# Search among crystals of space group Cm that contain phosphorus for a target minimum direct gap

The aim was to find which of 10 crystals of space group Cm that contain phosphorus had a minimum direct gap of 0.205 eV, within 0.050 eV. The minimum direct gap was calculated for one candidate at a time with PBE+D3 in GPAW. The structures used here came from an earlier relaxation with PBEsol.

The table below lists the known mean atomic mass of each candidate.

| candidate | mean atomic mass (u) |
|---|---|
| Al2GaIn3As3P3 | 65.49 |
| Al2In4Sb3P3 | 80.95 |
| Al2Ga2As3P | 56.14 |
| Al4AsP3 | 34.47 |
| AlGaIn2As3P | 72.76 |
| Al3Ga2As3P2 | 50.71 |
| Al5In2Sb5P2 | 73.95 |
| Ga4AsP3 | 55.84 |
| AlGaInP3 | 50.74 |
| AlGaPN | 35.42 |

The candidates were ordered using earlier results for crystals of space group Cm that contain phosphorus: in those, a higher mean atomic mass mostly meant a smaller minimum direct gap. The search began with AlGaInP3, which gave 1.700 eV. Since the value exceeded the target, Al2In4Sb3P3, with its higher mean atomic mass of 80.95 u, was taken next, giving 0.186 eV. That result was within the tolerance, and the search among the crystals ended with this one.